Our goal is a crystal with a shear modulus of 23.46 GPa, within 3.00 GPa, among 9 crystals of the CdI2 type. With r2SCAN in the unnamed plane-wave code, we calculate one candidate at a time until we find one. From earlier calculations we know the formation energy of each candidate, and these values are collected in the table that follows.

```
candidate  formation energy (eV/atom)
NbMo2                           −0.09
TiW2                            −0.07
TiMo2                           −0.12
NbRe2                           −0.07
Li2F                            −1.99
Ta2Nb                            0.00
Ag2F                            −0.85
Nb2C                            −0.62
SrSi2                           −0.42
```

Earlier results for crystals of the CdI2 type show that those with a higher formation energy mostly have a higher shear modulus, and we use this to guide the choice of candidates.

1. Our first choice is NbMo2. Its shear modulus is 97.49 GPa.
2. The result lies above the target. Following the rule of thumb, we pick a crystal whose formation energy is lower, namely Ag2F (−0.85 eV/atom), and obtain 21.53 GPa.

The search among the crystals is complete, since this one meets the target of 23.46 GPa.